Our question concerns Co7SiGe (P3m1): which pressure yields a volume per atom of 10.66 Å³ within 0.02 Å³? We proceed by running PET-OMat-S calculations in UPET 0.3.1. Calculations are available only at 0, 3, 6 and 9 GPa, so the answer has to be one of these settings.

We begin at 0 GPa and obtain 11.12 Å³.

Because pressure lowers the volume per atom and the current value is too high, the search moves to 6 GPa. The result there is 10.80 Å³.

Fitting a straight line to the last two runs puts the target at about 8.6 GPa. We take 9 GPa, as close as we can get, and find 10.66 Å³.

We have thus reached 10.66 Å³ within the tolerance, and the search finishes here.

For reference, the table below gathers all the runs, in the order in which they were made.

```json
[
  {"pressure (GPa)": 0, "volume per atom (Å³)": 11.12},
  {"pressure (GPa)": 6, "volume per atom (Å³)": 10.80},
  {"pressure (GPa)": 9, "volume per atom (Å³)": 10.66}
]
```